The aim was to find which of 13 crystals of space group R3m that contain nitrogen has a Fermi velocity of 4.481 ×10⁵ m/s to within 0.090 ×10⁵ m/s. Candidates were calculated one after another with VASP 6.6.1 at the PBE level.

Below, the mean nearest-neighbour distance known from earlier calculations is tabulated for each of the candidates.

```
candidate	mean nearest-neighbour distance (Å)
BSbN2	1.74
AlGaAsN	2.08
AlAuN2	1.96
TiRuCN	2.02
NbVCN	2.12
ZrTiN2	2.03
WMoN	2.16
TiTaCN	2.17
ZrMoCN	2.22
VWCN	2.07
B2SbN	1.79
CaTiPN	2.34
CrWCN	2.04
```

Among crystals of space group R3m that contain nitrogen, a larger mean nearest-neighbour distance has been found in earlier results to go mostly with a higher Fermi velocity, and the selection was guided accordingly. A value of 4.146 ×10⁵ m/s was obtained for the first candidate, B2SbN. As the value was too low, AlAuN2 was taken next because of its larger mean nearest-neighbour distance of 1.96 Å. A value of 2.804 ×10⁵ m/s was obtained. The value for AlAuN2 runs against the assumed trend and lies further from the target, which shows that more than the mean nearest-neighbour distance is involved. Further candidates were considered. Since the value fell short of the target, TiTaCN, with a larger mean nearest-neighbour distance of 2.17 Å, was calculated next, yielding 6.554 ×10⁵ m/s. A straight line through the last two results put the target at a mean nearest-neighbour distance of about 2.05 Å. Of the candidates left, CrWCN came nearest, at 2.04 Å, and gave 3.984 ×10⁵ m/s. According to a linear estimate, the target corresponded to a mean nearest-neighbour distance of about 2.07 Å. The next candidate was VWCN (2.07 Å), which gave 4.439 ×10⁵ m/s. This crystal is therefore the one that was sought, and the search was ended.